Search over biaxial strain in the (001) plane for a target density in Sc3InN4 (C2/c)

We run VASP with r2SCAN at several values of the biaxial strain in the (001) plane until the density of Sc3InN4 (C2/c) lies within 0.020 g/cm³ of 5.526 g/cm³. The setup permits runs at -1.5, 0, +1.5 and +3 %. No intermediate or further settings enter the calculation.

The first run, at 0 %, gives 5.388 g/cm³. The current value is too low. Since stretching a crystal usually lowers its density, the search moves to -1.5 %, which gives 5.516 g/cm³. This is close enough to the target of 5.526 g/cm³, and the protocol ends after two runs.